### Finding the biaxial strain in the (001) plane that brings Pt2Ir (Immm) to a chosen density

At which biaxial strain in the (001) plane does the density of Pt2Ir (Immm) reach 21.06 g/cm³, within 0.05 g/cm³? Calculations with PBE in Quantum ESPRESSO answer this. Each candidate setting must come from this list: 0, +1, +2 and +3 %.

At 0 %, the calculation returns 21.20 g/cm³.
The current value is too high. It is known that stretching a crystal usually lowers its density, so the search shifts to +1 % and finds 20.97 g/cm³.
Between 0 % and +1 %, which are adjacent settings, the result passes through 21.06 g/cm³ somewhere, but neither setting lands close enough. +1 % gets nearest, at 20.97 g/cm³. A straight-line estimate places the crossing at about +0.6 %.